### Finding the share of Pb replaced by Si at which ZnPbCl6 (single layer) reaches a target mean nearest-neighbour distance

Target: a mean nearest-neighbour distance of 2.479 Å for ZnPbCl6 (single layer), within 0.010 Å. Setting to vary: share of Pb replaced by Si. Each value is calculated with r2SCAN in VASP. The available settings are 0, 33.3, 66.7 and 100 %. No other values can be run.

Starting at 33.3 % gives 2.399 Å. The result lies below the target. To see which way to move, we run at 100 %. The value there is 2.252 Å. That step went the wrong way. A run on the other side, at 0 %, gives 2.478 Å. The result lies within the tolerance, so the search is over.

The table sums up the runs. The rows follow the order of calculation.

| share replaced (%) | mean nearest-neighbour distance (Å) |
|---|---|
| 33.3 | 2.399 |
| 100 | 2.252 |
| 0 | 2.478 |